## Adjusting pressure to reach a target mean nearest-neighbour distance in Al6AsP5 (P-4m2)

Calculations at the PET-OMat-S level in UPET are used here to find at which pressure the mean nearest-neighbour distance of Al6AsP5 (P-4m2) equals 2.368 Å, within 0.002 Å. Runs are possible only at the following settings: 0, 1, 2, 3 and 4 GPa.

A first run at 0 GPa comes out at 2.396 Å. Our value at this stage is too high, and pressure usually brings the atoms closer together. The next setting is therefore 2 GPa, with a result of 2.377 Å. Using a straight line through the two latest results gives about 2.9 GPa, and the run at 3 GPa, the nearest setting, gives 2.368 Å. The search is complete after three runs, since the value meets the tolerance.